Calculations with r2SCAN in GPAW serve to find the share of Ge replaced by Si that brings the formation energy of Ti2TaPd3Ge3 (Amm2) to -0.699 eV/atom, to within 0.007 eV/atom. Calculations are available only at 0, 33.3, 66.7 and 100 %, so the answer must be chosen from these settings.

At 100 %, the starting point, the result is -0.750 eV/atom.

The value from the first run, made at a limiting setting, falls below the target. The search therefore continues on the only side left, where 33.3 % gives -0.653 eV/atom.

A straight line through the two latest results gives about 65 % for the target. The nearest available setting, 66.7 %, yields -0.703 eV/atom.

With this result inside the tolerance, the search stops.